For AlInCu2O4 (Imm2), the biaxial strain in the (100) plane is varied until the density reaches 5.712 g/cm³ within 0.007 g/cm³. All runs use PBE in VASP 6.6.1. Only the settings -1, -0.5, 0, +0.5 and +1 % are supported for runs.

A first calculation at 0 % gives 5.651 g/cm³.

The current value is too low. Since stretching a crystal usually lowers its density, the next run uses -0.5 %, which gives 5.684 g/cm³.

Drawing a straight line through the last two results puts the target near -0.92 %. The next run uses -1 % and gives 5.716 g/cm³.

That lies within the tolerance, which ends the search.

All runs from the steps above are collected in the following table in chronological order.

| strain (%) | density (g/cm³) |
|---|---|
| 0 | 5.651 |
| -0.5 | 5.684 |
| -1 | 5.716 |